Calculations with SevenNet-l3i5+D3(BJ) in SevenNet 0.13.0 were used to find at which share of O replaced by S the Debye temperature of RbHf2AlO6 (P4/mmm) came to 446.4 K, within 9.0 K. At no setting other than 0, 16.7, 66.7, 83.3 and 100 % was a run possible.

A first calculation at 66.7 % yielded 353.1 K.

The result fell short of the target, but one run alone did not indicate the direction. A second run at 16.7 % gave 446.7 K. The target of 446.4 K was thereby met within the tolerance, and the search ended after two runs.